The aim is to find the strain along [001] under uniaxial stress at which PbTe (rock salt) has a density of 7.89 g/cm³, within 0.01 g/cm³. Each run is a SevenNet-0 calculation in SevenNet 0.13.0. The search is limited to the settings -1.5, -1, -0.5 and 0 %, since runs are possible there and nowhere else.

The first run, at 0 %, gives 7.85 g/cm³. The current result is too low, and stretching a crystal usually lowers its density. The search therefore continues with -0.5 %, which gives 7.89 g/cm³. This is within the tolerance, and the search ends after two runs.